This search looked for a crystal among 15 crystals with the half-Heusler structure that contain tin whose elastic constant C12 was 45 GPa to within 3 GPa. Each candidate was calculated separately with PBEsol in VASP.

Earlier calculations had already given formation energy for every candidate. These values are listed below.

| candidate | formation energy (eV/atom) |
|---|---|
| InNiSn | −0.230 |
| ScAgSn | −0.495 |
| LuAuSn | −0.839 |
| LiMgSn | −0.130 |
| LuCdSn | −0.173 |
| KInSn | −0.076 |
| LiAlSn | −0.198 |
| TaCoSn | −0.342 |
| InAgSn | 0.116 |
| LiInSn | −0.243 |
| ScAuSn | −0.828 |
| CePdSn | −0.768 |
| ZrPdSn | −0.842 |
| LuZnSn | −0.344 |
| VCoSn | −0.195 |

The choice was guided by earlier results for crystals with the half-Heusler structure that contain tin: in most of them, a higher formation energy came with a lower elastic constant C12. The first candidate was KInSn, with an elastic constant C12 of 13 GPa. To bring the value up toward the target, LuZnSn was taken next for its lower formation energy of −0.344 eV/atom. The result was 43 GPa. The candidate LuZnSn gave 43 GPa, which met the target, and the search stopped after two runs.